The task is to find the biaxial strain in the (001) plane at which Sn3Pb5Se8 (P2/m) has a density of 6.758 g/cm³, allowing a deviation of 0.020 g/cm³. To do so, we perform calculations with optB88-vdW in CP2K. The calculations can be carried out only at the following settings: -2, -1, 0, +1 and +2 %.

To begin with, we try 0 %, and the result is 6.929 g/cm³. Our result is too high, and we use what is known to decide the next step. As stretching a crystal usually lowers its density, the appropriate setting is +1 %. With it we obtain 6.838 g/cm³. If we draw a straight line through the last two runs, it meets the target at roughly +1.9 %. We therefore take the nearest available setting, +2 %, and obtain 6.748 g/cm³. The result meets the target of 6.758 g/cm³ within the tolerance, and no further runs are needed.

The table below lists all the runs described above, in the order in which they were carried out.

| strain (%) | density (g/cm³) |
|---|---|
| 0 | 6.929 |
| 1 | 6.838 |
| 2 | 6.748 |